The question addressed here is the pressure needed for the density of SrS (rock salt) to reach 3.745 g/cm³ within 0.020 g/cm³. It is answered by r2SCAN calculations run in VASP. Calculations are available only at 0, 1.5, 3 and 6 GPa.

The initial run is made at 0 GPa and gives 3.596 g/cm³. So far the value is too low. It is known that pressure raises the density. The next run accordingly used 1.5 GPa and obtained 3.694 g/cm³. This moved toward the target without reaching it. Continuing in the same direction to 3 GPa gives 3.785 g/cm³. No available setting meets the tolerance. The results for 1.5 GPa and 3 GPa, which are neighbours, bracket the target of 3.745 g/cm³ without reaching it. Of the two, 3 GPa comes closest at 3.785 g/cm³. Linear interpolation places the target at about 2.3 GPa.